## Biaxial strain in the (010) plane and the in-plane stress of Co2MoB4 (Immm)

I wanted to know at which biaxial strain in the (010) plane the in-plane stress of Co2MoB4 (Immm) reaches 7.6 GPa, within 2.0 GPa. I answered this with calculations using PET-MAD-S 1.6 in UPET. The answer has to come from runs at -3, -1.5, +1.5 and +3 %, as I cannot run at any other setting.

At -3 %, the first run gives -20.0 GPa.

The current value is too low. From physics, more stretching needs more tensile stress. The next setting is therefore -1.5 %, and there the value is -9.5 GPa.

A straight line through the last two runs reaches the target at about +0.9 %. The nearest setting available is +1.5 %, which gives 8.7 GPa.

That result lies close enough to the target of 7.6 GPa, and the search stops after three runs.